### Finding the biaxial strain in the (001) plane that gives Pb4SeS3 (Pm-3m) a chosen band gap

This section looks for the biaxial strain in the (001) plane that gives Pb4SeS3 (Pm-3m) a band gap of 1.551 eV, allowing a tolerance of 0.010 eV. The calculations were carried out with PBE0@PBE in GPAW. Prior to the calculations reported here, each structure was relaxed with PBE. It should be said that runs could only be carried out at -1.2, 0, +1.2 and +2.4 %, and no intermediate settings were considered.

The first run, at +2.4 %, gives 1.597 eV.

The first run used the setting at one end of the available range, and the value it gave was too high. This meant that only the settings on one side of it were left to try, so the next run used 0 %, which gave 1.499 eV.

The last two runs, joined by a straight line, point to about +1.3 %. At +1.2 %, the closest setting to that, the value is 1.555 eV.

This is close enough to 1.551 eV to meet the tolerance, and so the search ended.